**Selecting from films with (11-20) faces by surface energy**

Which of 12 films with (11-20) faces has a surface energy of 0.568 J/m², within 0.080 J/m²? The surface energy is calculated for one candidate at a time with PBEsol in VASP. The table below lists the mean nearest-neighbour distance of each candidate, taken from previous calculations.

| candidate | crystal structure | film | mean nearest-neighbour distance (Å) |
|---|---|---|---|
| ZrHfCN(11-20) | P3m1 | 6.4 Å | 2.134 |
| Al3InN4(11-20) | P3m1 | 4.8 Å | 1.866 |
| AlN(11-20) | wurtzite | 7.8 Å | 1.841 |
| Zn2TeS(11-20) | P3m1 | 6.1 Å | 2.350 |
| MgTe(11-20) | wurtzite | 20.5 Å | 2.764 |
| ScCu2IN2(11-20) | P-6m2 | 9.7 Å | 2.086 |
| Y2O3(11-20) | P-3m1 | 7.3 Å | 2.157 |
| Ba2TlPCl2(11-20) | P-6m2 | 8.9 Å | 2.987 |
| CsLuS2(11-20) | P6_3/mmc | 9.9 Å | 2.773 |
| LiPd(11-20) | WC type | 9.6 Å | 2.575 |
| MgSnN2(11-20) | P3m1 | 6.8 Å | 2.010 |
| NbMoAs2(11-20) | P-6m2 | 9.5 Å | 2.520 |

Previous calculations on films with (11-20) faces show that a lower surface energy is mostly found together with a larger mean nearest-neighbour distance. The next candidate is chosen with this in mind. Ba2TlPCl2(11-20) is calculated first. Its surface energy is 0.392 J/m². Being too low, the last result points to a smaller mean nearest-neighbour distance. CsLuS2(11-20), with 2.773 Å, is calculated next and gives 0.588 J/m². This candidate satisfies the target within the tolerance, which completes the search after two runs.